The aim of this part was to find the biaxial strain in the (001) plane at which the strain normal to the plane of Zn3As2 (Ia-3) reached 0.962 %, within 0.200 %. To answer this, calculations were run with PBE in VASP. For this question, the available settings were -2, -1, +1 and +2 %, and each run used one of these values.

At +2 %, the first calculation gave −2.298 %. At this point the value was too low. From physics, a crystal that is stretched in a plane usually gets thinner across it. Following this, +1 % was run next and gave −1.109 %. A linear estimate based on the last two runs gave about −0.7 %. The run at the nearest available setting, −1 %, gave 1.056 %. As this was close enough to 0.962 %, the search was finished.